This search goes through 9 crystals that contain strontium to find one with a longitudinal speed of sound of 4.221 km/s, within 0.090 km/s. Candidates are calculated one by one with PBEsol, using the unnamed code.

Before choosing, we collect what is already known. Earlier calculations provide the volume per atom for each candidate:

| candidate | structure | volume per atom (Å³) |
|---|---|---|
| Sr2HfNbO6 | P4/mmm | 13.4 |
| SrCu2S2 | I4/mmm | 17.1 |
| Sr2Ti2O5 | P4/mmm | 12.8 |
| SrCaSn2O6 | Fm-3m | 13.2 |
| Sr2Sb2S3O2 | C2/m | 21.3 |
| Sr2TiNbO6 | I4/m | 12.3 |
| Sr2TiNbO6 | P4/mmm | 12.4 |
| Sr3MgO4 | P4/mmm | 15.3 |
| SrCd2O3 | Immm | 14.7 |

The choice is guided by earlier results for crystals that contain strontium. In these, the crystals with a larger volume per atom mostly have a lower longitudinal speed of sound. We start with Sr2HfNbO6, which gives 6.666 km/s. Too high. Following the rule of thumb, we pick SrCu2S2, with a larger volume per atom of 17.1 Å³. The result is 4.746 km/s. The value exceeds the target, so a crystal with a larger volume per atom comes next. For Sr2Sb2S3O2, with 21.3 Å³, the result is 4.219 km/s. This result is within the tolerance, so this is the crystal being sought.